Runs with PBEsol in Quantum ESPRESSO are used to find the strain along [001] under uniaxial stress at which the lattice thermal conductivity at 300 K of AlB2AsP2 (I-4m2) equals 112.09 W/(m K) within 0.20 W/(m K). Calculations are available only at the following settings: 0, +0.5, +1 and +1.5 %.

We start at +1 % and obtain 110.74 W/(m K). Since the result is too low and one run cannot tell the direction, a second run follows at +0.5 %. It gives 112.12 W/(m K). The search is complete, since the result now meets the target of 112.09 W/(m K) within the tolerance. It used two runs.